At which share of Ni replaced by Pd does the density of In2Ni4CuAg (Pm) reach 10.35 g/cm³ within 0.05 g/cm³? Determined by calculations with SevenNet-0 in SevenNet. Only the settings 0, 37.5, 62.5, 75 and 100 % are available for runs.

First run at 75 % gives 10.10 g/cm³. The value is too low, and the direction is not yet known. A second run at 62.5 % gives 9.97 g/cm³.

A straight line through the last two results points to about 99 %. The nearest setting, 100 %, gives 10.37 g/cm³. That matches 10.35 g/cm³ within tolerance, and the search stops here, after three runs.